The task is to find, among 12 bromine-doped crystals, a crystal whose substitution energy is 1.278 eV to within 0.300 eV. Each candidate is calculated separately using the unnamed code with PBEsol.

Before choosing, I collected the change in volume per atom of each candidate from earlier calculations, as shown in the following table.

\begin{tabular}{lrrr}
\hline
candidate & crystal structure & defect & change in volume (\%) \\
\hline
Cd8Te3Se5 & Cm & Br-doped, cell of 32 atoms & 1.94 \\
ZnS & R3m & Br-doped, cell of 30 atoms & 3.17 \\
BeO & P4\_2/mnm & Br-doped, cell of 64 atoms & 4.58 \\
Cu4SeO & P-43m & Br-doped, cell of 24 atoms & 1.13 \\
WSi2 & P6\_222 & Br-doped, cell of 27 atoms & 2.56 \\
LiNbO3 & R3c & Br-doped, cell of 40 atoms & 5.45 \\
CdSe & rock salt & Br-doped, cell of 32 atoms & 0.95 \\
In2Cu2SeS3 & C2 & Br-doped, cell of 32 atoms & 2.59 \\
Sr2CrClO4 & Pbcm & Br-doped, cell of 32 atoms & 0.05 \\
HfNb3O6 & R-3 & Br-doped, cell of 40 atoms & 2.07 \\
LaAlO3 & R-3c & Br-doped, cell of 40 atoms & 4.68 \\
Ga2Ag2TeS3 & C2 & Br-doped, cell of 32 atoms & 2.52 \\
\hline
\end{tabular}

Earlier results for bromine-doped crystals show that those with a larger change in volume per atom mostly have a higher substitution energy, and I used this to guide my choice.

1. The first calculation, for Br-doped Cd8Te3Se5, gives 0.472 eV.
2. Since the result is too low, I moved to Br-doped Ga2Ag2TeS3, whose change in volume per atom is larger at 2.52 %. The result is 1.078 eV.

This is the crystal I was looking for, so the search ends after two runs.